Zr3Ti2N5 (C2/m) with the biaxial strain in the (100) plane varied to match a required density

Using PBE in Quantum ESPRESSO 7.5, we searched for the biaxial strain in the (100) plane at which the density of Zr3Ti2N5 (C2/m) equalled 6.523 g/cm³ within 0.020 g/cm³. Calculations were limited to the settings -4.5, -3, -1.5 and 0 %.

The search started with a run at -3 %, which gave 6.797 g/cm³. Given a value that was too high, and given that stretching a crystal usually lowers its density, the search moved to 0 %. The calculation returned 6.513 g/cm³. This met the target: at 0 % the result was 6.513 g/cm³. An interpolation between the runs placed the exact value of 6.523 g/cm³ at about -0.11 %.